The aim is to find the biaxial strain in the (001) plane at which the Young's modulus of Ca3BN3 (P4/mmm) reaches 82.45 GPa, to within 0.90 GPa. The Young's modulus is calculated with PBEsol in Quantum ESPRESSO 7.5. Calculations are available only at the following settings: -3.6, -2.4, -1.2 and 0 %.

Starting at 0 %, the result is 75.49 GPa. The search proceeds to -1.2 % and obtains 82.10 GPa. This follows from the first run, made at the edge of the range, having returned too low a value, which left only one side to explore. The result agrees with the target of 82.45 GPa within the tolerance, so the search stops here.